The volume per atom of LaPd2Ge2 (I4/mmm) as a function of strain along [001] under uniaxial stress: locating a target value

Our question concerns LaPd2Ge2 (I4/mmm): which strain along [001] under uniaxial stress yields a volume per atom of 20.179 Å³ within 0.008 Å³? We proceed by running optB88-vdW calculations in CP2K. Calculations are available only at -4.5, -3, -1.5 and 0 %, so the answer has to be one of these settings.

A first calculation at -3 % yields 20.135 Å³. The value so far is too low. Since stretching a crystal usually gives it more volume, the next setting to try is 0 %, which gives 20.241 Å³. A linear estimate based on the last two results gives about -1.8 %. The closest setting available is -1.5 %, and there the result is 20.184 Å³. This lies within the tolerance, so 20.179 Å³ counts as reached after three runs in total.